Minimum direct gap of ZrHfO4 (I-4m2) as a function of biaxial strain in the (001) plane

This section determines the biaxial strain in the (001) plane for which the minimum direct gap of ZrHfO4 (I-4m2) is 6.0 eV within 0.1 eV. All runs use HSE06@PBE in GPAW. Structural relaxation had been carried out beforehand with PBEsol. Runs are available at -1.5, 0, +1.5 and +3 % and at no intermediate or further settings.

The first calculation is done at 0 % and gives 6.3 eV.

The result is too high. A second run at +3 % is needed to see the direction of the change and gives 6.0 eV.

This is within the tolerance, so the search ends after two runs.